Candidates are drawn from 10 crystals of space group R3 that contain oxygen, and for each in turn the volume per atom is calculated with LDA in CP2K 2026.2. The aim is a value of 11.39 Å³, within 0.10 Å³.

Each candidate's mean atomic mass, known beforehand, is given in the table below.

```
candidate   mean atomic mass (u)
Al3GaO6                     24.7
ScGa2InO6                   39.5
MgCdGe2O6                   37.8
GaIn3O6                     51.0
Ag2BiPO6                    55.2
Cd2BiSbO6                   65.2
Ag2BiAsO6                   59.6
ScGaIn2O6                   44.0
Ag2BiSbO6                   64.2
ScAlSnPbO6                  49.4
```

For crystals of space group R3 that contain oxygen, earlier calculations indicate that the volume per atom is mostly larger where the mean atomic mass is higher. The selection of candidates follows this trend.

1. The first calculation, for Ag2BiPO6, yields 12.14 Å³.
2. With the result above the target, ScAlSnPbO6 follows, having a mean atomic mass of 49.4 u, which is lower. Its result is 11.56 Å³.
3. The value lies above the target, so ScGaIn2O6, whose mean atomic mass of 44.0 u is lower, is calculated next, giving 11.45 Å³.

With the target of 11.39 Å³ met within the tolerance, the search ends here, after three runs, with this crystal.